Calculations with PBE in VASP 6.6.1 were used to establish at which biaxial strain in the (001) plane the density of TaNbV2O8 (C222) comes to 5.770 g/cm³, with a tolerance of 0.010 g/cm³. No settings other than -4.5, -3, -1.5 and 0 % are accessible in the calculations.

Starting at 0 % gave 5.605 g/cm³. Because stretching a crystal usually lowers its density, a result that is too low indicates on which side the next setting lies. -1.5 % was therefore run, giving 5.685 g/cm³. From a straight line through the last two points, the target is expected at approximately -3.1 %, so the nearest available setting, -3 %, was used next, giving 5.771 g/cm³. This lies within the tolerance, and the search was completed.